**Searching crystals that contain antimony for a target volume per atom**

We ask which of 14 crystals that contain antimony has a volume per atom of 26.31 Å³, within 0.70 Å³. We compute the volume per atom for one candidate at a time with PBE in Quantum ESPRESSO. The table below lists the known mean atomic mass of each candidate.

| candidate | structure | mean atomic mass (u) |
|---|---|---|
| Na2BiSbO4 | C2 | 55.09 |
| AuSb2 | Pa-3 | 146.83 |
| Li2NbSbO6 | R-3 | 32.45 |
| BSbO4 | P6_422 | 32.76 |
| Cu2Sb | P4/nmm | 82.95 |
| Ga5SbP4 | Imm2 | 59.43 |
| Ca8SbAsP2I4 | P-1 | 67.93 |
| Ga2Pt3Sb2 | C2/m | 138.32 |
| In8SbAsP6 | Cm | 81.32 |
| Ca6Sb2AsN | Fm-3m | 57.29 |
| Pb2SbI | P4/mmm | 165.76 |
| Ga5Sb2As2P | R3m | 77.30 |
| In3SbAs2 | I-4m2 | 102.68 |
| SrTiNi2Sb2 | R3m | 82.73 |

In earlier results for crystals that contain antimony, a higher mean atomic mass usually accompanies a larger volume per atom. Candidates are chosen with this in mind.

The first candidate is Pb2SbI. Its volume per atom comes out as 36.19 Å³. This exceeds the target. The next candidate has a lower mean atomic mass. We choose Cu2Sb, with 82.95 u, which yields 16.59 Å³. The last two results define a straight line. It meets the target at a mean atomic mass of roughly 124.02 u. We take Ga2Pt3Sb2 (138.32 u), the nearest candidate left, and obtain 20.47 Å³. Since the value is below the target, we try AuSb2, with a higher mean atomic mass of 146.83 u. This gives 26.02 Å³. This crystal is therefore the one sought, and the search ends.